Which of 10 crystals that contain silicon has a density of 7.118 g/cm³, within 0.400 g/cm³? I calculate the density with PBEsol in VASP 6.6.1, one candidate at a time. For each candidate I already have the mean atomic mass, shown in the table below.

| candidate | mean atomic mass (u) |
|---|---|
| Pt4SiGe (C2/m) | 146.8 |
| CeDyFe2Si2 (P4mm) | 78.4 |
| Zr2SiGeO8 (P3) | 34.3 |
| Si5GeSn2 (Cm) | 56.3 |
| ZrHf3SiCN2 (P1) | 86.9 |
| K2SiSnCO7 (P2_1/m) | 29.1 |
| Si3SnO8 (R3m) | 27.6 |
| PdPtSi (C2/m) | 109.9 |
| ZrHfTa2Si4 (Pm) | 93.0 |
| Si7Ge8Sn (Pm) | 56.0 |

In earlier results for crystals that contain silicon, the mean atomic mass and the density mostly rise together: a higher mean atomic mass usually means a higher density. I let this guide the search.

My first calculation is for K2SiSnCO7, which gives 3.114 g/cm³. Too low. The next candidate should have a higher mean atomic mass, so I pick Si5GeSn2 (56.3 u), which gives 3.973 g/cm³. I need a higher value, so I go to a crystal with a higher mean atomic mass. For ZrHf3SiCN2, with 86.9 u, I get 10.374 g/cm³. The last two results, joined by a straight line, point to a mean atomic mass of about 71.3 u. I pick CeDyFe2Si2, the nearest remaining candidate with 78.4 u, which gives 7.597 g/cm³. At this point I have to report that the search found nothing. From the rule I followed and the results collected, the mean atomic mass of the wanted crystal should lie between 56.3 u and 78.4 u. No candidate still on my list has a mean atomic mass in that range. For comparison, the closest result was CeDyFe2Si2's, 7.597 g/cm³.